Minimum direct gap of TiSiC2 (P6_3mc) as a function of biaxial strain in the (0001) plane

This part of the data set records a search for the biaxial strain in the (0001) plane that brings the minimum direct gap of TiSiC2 (P6_3mc) to 0.91 eV, to within 0.02 eV, using calculations with PBE in Quantum ESPRESSO. Because runs are possible only at -2, -1, 0, +1 and +2 %, any setting outside this list lies beyond what the data set can address.

Starting at 0 %, the value obtained is 1.02 eV. The value is above the target. Since one run alone does not tell in which direction to go, a second one follows at −1 %, giving 0.90 eV.

This is within the tolerance of the target, so the search ended here after two runs. Between the runs, exactly 0.91 eV would correspond to about −0.92 %, as estimated by interpolation.